Target: an elastic constant C33 of 362.2 GPa, within 9.0 GPa. Candidates: 14 crystals of space group R-3. Method: rigid-ion Morse in LAMMPS 22 Jul 2025, one crystal per run.

For each candidate we already have the volume per atom from previous calculations, as listed here:

<table>
<tr><th>candidate</th><th>volume per atom (Å³)</th></tr>
<tr><td>MgSnO3</td><td>11.453</td></tr>
<tr><td>GeSn3O8</td><td>10.533</td></tr>
<tr><td>ZnSiO3</td><td>9.069</td></tr>
<tr><td>MgGeO3</td><td>9.925</td></tr>
<tr><td>MgTiO3</td><td>10.568</td></tr>
<tr><td>BaSnO3</td><td>16.202</td></tr>
<tr><td>SiSn3O8</td><td>10.281</td></tr>
<tr><td>Al2O3</td><td>8.627</td></tr>
<tr><td>ZrZnO3</td><td>11.722</td></tr>
<tr><td>ScAlO3</td><td>10.029</td></tr>
<tr><td>ZnGeO3</td><td>9.727</td></tr>
<tr><td>Sc2O3</td><td>12.370</td></tr>
<tr><td>MgSiO3</td><td>9.257</td></tr>
<tr><td>ZnSnO3</td><td>11.221</td></tr>
</table>

In earlier results for crystals of space group R-3, candidates with a larger volume per atom mostly showed a lower elastic constant C33. That trend guides the selection here. The calculation for MgTiO3, our first candidate, returns 267.6 GPa. To bring the value up toward the target, we try a smaller volume per atom. Al2O3, at 8.627 Å³, gives 362.2 GPa. This crystal meets the target of 362.2 GPa within the tolerance, so it is the one we were looking for, found after two runs.